This report covers a search among 11 crystals that contain antimony for a density of 6.301 g/cm³ within 0.100 g/cm³. Each candidate is calculated separately with r2SCAN in the unnamed plane-wave code. The table below gives the mean atomic mass of every candidate, known in advance.

```
candidate	structure	mean atomic mass (u)
AuSb4	C2/c	136.80
TiAl2GaSb4	P-4m2	82.32
Ga3InSb4	Amm2	101.38
AlGa3In2Sb6	P3m1	99.70
Ga7Sb6N	R3m	88.04
Ba2VSbO6	Amm2	54.34
Ga3InSb2P2	R3m	78.68
Na2SrCdSb2	Pmc2_1	81.59
ZnSb	Pbca	93.57
CsKAgSbCl6	F-43m	61.43
Al2Ga2GeSb2Te	C2	79.64
```

In earlier results for crystals that contain antimony, mean atomic masses and densities mostly moved in the same direction: a higher mean atomic mass, a higher density. This trend guides the selection here.

Starting with Ba2VSbO6, the calculated density is 3.794 g/cm³. The result is too low. ZnSb, with a higher mean atomic mass (93.57 u), follows and gives 6.355 g/cm³. The search ends here with this crystal. Total: two runs.